### Finding a crystal with a chosen density among crystals that contain oxygen

Which of these 14 crystals that contain oxygen has a density of 4.5 g/cm³, within 0.2 g/cm³? We calculate the density for one candidate at a time, using PBE in the unnamed plane-wave code.

Here is the mean atomic mass of each candidate, which is already known:

| candidate | structure | mean atomic mass (u) |
|---|---|---|
| Sr5AlO2 | Cmmm | 62 |
| Al2O5 | Pmmn | 19 |
| Cd3O2 | I4/mmm | 74 |
| ZrO3 | P2_1/m | 35 |
| GaO4 | I4/mmm | 27 |
| Sr4Ta2O | P4mm | 104 |
| SrAlO4 | P4/mmm | 30 |
| YOF | R-3m | 41 |
| BaTiO2 | P6/mmm | 54 |
| Bi2Te2O3 | P4/mmm | 103 |
| P3O2 | P-3m1 | 25 |
| CdO5 | P6/mmm | 32 |
| In6O | P-31c | 101 |
| Sn2TeO2 | Cmmm | 79 |

Here is a helpful pattern from earlier results: among crystals that contain oxygen, the mean atomic mass and the density mostly rise together. So we let the mean atomic mass guide our choice.

The first candidate is Sn2TeO2, which gives 5.5 g/cm³. Since the result is too high, the next candidate should have a lower mean atomic mass. We take BaTiO2 (54 u) and get 4.7 g/cm³. That is the crystal we wanted. The search ends here.